Here the biaxial strain in the (0001) plane is varied until the density of GePbB2O6 (R-3) comes to 5.76 g/cm³, allowing 0.01 g/cm³ either way. Each run is a PBE calculation in CP2K. Of all the settings one might want, only -3, -1.5, 0, +1.5 and +3 % can actually be computed.

At 0 % the result is 5.69 g/cm³. The value so far is too low. Since stretching a crystal usually lowers its density, the next setting to try is -1.5 %, which gives 5.76 g/cm³. So -1.5 % does the job, giving 5.76 g/cm³. That took two runs altogether.